The aim is to find, among 10 crystals that contain gallium, one with a minimum direct gap of 0.46 eV, within 0.02 eV. Candidates are calculated one by one with PBE+D3(BJ) in Quantum ESPRESSO 7.5. Previously calculated volume per atom for each candidate:

| candidate | volume per atom (Å³) |
|---|---|
| AlGa3B4P4N4 (P-6m2) | 14.62 |
| GaCuTe2 (I-42d) | 27.11 |
| GaCuBr4 (C2/m) | 24.80 |
| GaIn5Se5S (P3m1) | 27.99 |
| GaSe (R3m) | 24.34 |
| GaN (wurtzite) | 11.53 |
| GaIn3TeSe3 (P3m1) | 29.31 |
| GaInO2 (R3m) | 15.03 |
| Ga6PN5 (P-6m2) | 16.81 |
| GaIn3Te2Se2 (P3m1) | 30.93 |

Trend from earlier results, limited to crystals that contain gallium: larger volume per atom, mostly smaller minimum direct gap. Candidates are picked accordingly.

The first candidate is Ga6PN5, with a calculated minimum direct gap of 0.25 eV. Too low. The next choice is AlGa3B4P4N4, whose volume per atom is smaller at 14.62 Å³. It yields 0.46 eV. This is the crystal sought, and the search ends.